Which of 11 crystals of space group P3m1 has a volume per atom of 26.20 Å³, within a tolerance of 0.60 Å³? To answer this, the volume per atom is computed for each candidate in turn with PBE in the unnamed plane-wave code.

The table below gives the mean atomic mass, known in advance, for every candidate.

```
candidate    mean atomic mass (u)
Zn5CdS6                      52.6
Ga2TeS5                      53.4
ScAlN2                       25.0
Si3Bi2TeSe2                  98.5
Ca2Ge2N                      47.9
ZnCd2O3                      56.4
MgCd5Te6                    112.7
Si5C19                       15.4
Zn4BeO                       47.8
Ta2N                        125.3
V                            50.9
```

Among crystals of space group P3m1, previous calculations indicate that a higher mean atomic mass generally accompanies a larger volume per atom. The search is directed accordingly.

The first candidate is Ga2TeS5, and its volume per atom comes out at 25.08 Å³. As the result is too low, ZnCd2O3 is chosen next, its mean atomic mass of 56.4 u being higher. It produces 15.28 Å³. The result for ZnCd2O3 moved away from the target, contrary to the rule of thumb, which shows that the mean atomic mass does not determine the outcome alone. The search continues nonetheless. As the result is too low, Si3Bi2TeSe2 is chosen next, its mean atomic mass of 98.5 u being higher. It produces 26.35 Å³. Si3Bi2TeSe2 meets the target with a value of 26.35 Å³. The search required three runs.